### Tuning the band gap of CaCl2 (Pnnm) by thickness of a film with (010) faces

The task is to locate the thickness of a film with (010) faces for which the band gap of CaCl2 (Pnnm) equals 5.94 eV, with a tolerance of 0.01 eV. All runs use r2SCAN in VASP. Runs can be carried out at 9.6, 12.8, 16 and 19.2 Å, and at no other settings.

A first calculation is made at 16 Å and gives 5.88 eV. This is below the target, and a single run does not show in which direction to move, so a second run is made at 12.8 Å. It gives 5.92 eV.

The direction of the last step was correct, but the target was not reached. Continuing to 9.6 Å gives 5.94 eV. This lies within the tolerance, and the search ends.